**Screening crystals that contain carbon for a target longitudinal speed of sound**

Goal: find which of 12 crystals that contain carbon has a longitudinal speed of sound of 7.70 km/s, within 0.10 km/s. The longitudinal speed of sound is calculated for one candidate at a time with SevenNet-0 in SevenNet 0.13.0.

Known volume per atom of the candidates, taken from earlier calculations:

| candidate | volume per atom (Å³) |
|---|---|
| Nb3Mo2C2N3 (Amm2) | 10.96 |
| La2C2BrN4Cl (Pm) | 16.77 |
| Zr6C5N (P-3m1) | 13.03 |
| ZrTaC2 (P4/mmm) | 12.07 |
| NbMo2CN2 (P3m1) | 10.71 |
| Zr2CN (P4/mmm) | 12.75 |
| Hf2VWC4 (C2/m) | 11.08 |
| Ta6CN2 (P312) | 13.73 |
| Hf2Ti2NbC2N3 (Imm2) | 11.04 |
| NbVCN (P3m1) | 10.42 |
| Hf2TaWC4 (C2/m) | 11.62 |
| TiCrC2 (Fd-3m) | 9.22 |

Among crystals that contain carbon, a larger volume per atom has mostly gone with a lower longitudinal speed of sound in earlier results, so that guides which candidate to try. The search begins with ZrTaC2, whose longitudinal speed of sound is 6.98 km/s. Since the value is too low, Nb3Mo2C2N3 is tried next for its smaller volume per atom of 10.96 Å³. It gives 7.46 km/s. Linear estimate from the last two results: a volume per atom of about 10.40 Å³. Next is NbVCN (10.42 Å³), the closest left, with 7.73 km/s. Close enough to 7.70 km/s, so this crystal is the one looked for.